**Worked exercise: finding the pressure that gives AlNi (CsCl type) a chosen Drude plasma energy**

We want the pressure at which AlNi (CsCl type) has a Drude plasma energy of 7.27 eV. A deviation of up to 0.01 eV is acceptable. The calculations use PBEsol in GPAW. The calculations are limited to the settings 0, 1.5, 3 and 6 GPa.

At 0 GPa, the calculation gives 7.24 eV. A first result below the target at the outermost setting leaves only one direction open. The search therefore turns to 3 GPa and finds 7.30 eV. A straight line through the last two runs reaches the target at about 1.5 GPa. The nearest available setting is 1.5 GPa. It gives 7.27 eV. The tolerance is met. The search took three runs.